Question: which biaxial strain in the (010) plane gives CoRu5Mo2 (Amm2) a density of 10.94 g/cm³, to within 0.02 g/cm³? Runs with MACE at the MACE-MPA-0 level settle it. Runs are available only at -1, 0, +1 and +2 %.

Starting at 0 %, we obtain 11.23 g/cm³. Because stretching a crystal usually lowers its density, a result that is too high points to +2 %. That run gives 10.94 g/cm³. The target, 10.94 g/cm³, is met within tolerance, and the search ends.